### Finding the biaxial strain in the (0001) plane that gives Sb (R-3m) a chosen mean nearest-neighbour distance

The question here is which biaxial strain in the (0001) plane gives Sb (R-3m) a mean nearest-neighbour distance of 2.925 Å, to within 0.001 Å. Calculations with PBEsol, run in VASP, are used to answer it. Calculations are available only at the following settings: -1, -0.5, 0, +0.5 and +1 %.

The first run, at +1 %, gives 2.943 Å. The value so far is too high. Since stretching a crystal usually moves its atoms apart, the next run moves to 0 %, which gives 2.931 Å. The last two runs, joined by a straight line, point to roughly -0.50 %. The closest setting that can be used is -0.5 %, and it yields 2.925 Å. With this the target of 2.925 Å is met within the tolerance, and the search is complete.